The mean nearest-neighbour distance of LiVGaS4 (Imma) is to be brought to 2.4052 Å, within 0.0009 Å, by a suitable choice of biaxial strain in the (100) plane. The calculations use SevenNet-l3i5 in SevenNet 0.13.0. For this question the available settings are 0, +1, +2 and +3 %. No other values can be computed.

The search starts at 0 %, with a result of 2.3943 Å. It is known that stretching a crystal usually moves its atoms apart. As the value obtained so far is too low, the search moves to +2 %, and the result there is 2.4055 Å. This meets the target: at +2 %, the result is 2.4055 Å, after two runs in total.